**Tuning the density of states near the Fermi level of PtIrSi2 (P2_1/m) by share of Si replaced by Ga**

The target is a density of states near the Fermi level of 0.180 states/eV per atom for PtIrSi2 (P2_1/m), with a tolerance of 0.004 states/eV per atom. The share of Si replaced by Ga is varied between runs, each calculated with PBE in SIESTA 5.4.2. At settings other than 0, 6.25, 12.5 and 25 %, no runs could be done.

A first run is made at 0 %. It gives 0.166 states/eV per atom.
At the outermost setting the first result falls short of the target. The remaining candidates all lie on one side of it, so 12.5 % follows, with the result 0.190 states/eV per atom.
A straight line fitted through the two latest points meets the target near 7.3 %. The closest setting available, 6.25 %, yields 0.178 states/eV per atom.
This result is close enough to the target of 0.180 states/eV per atom, so the search stops here, after three runs in total.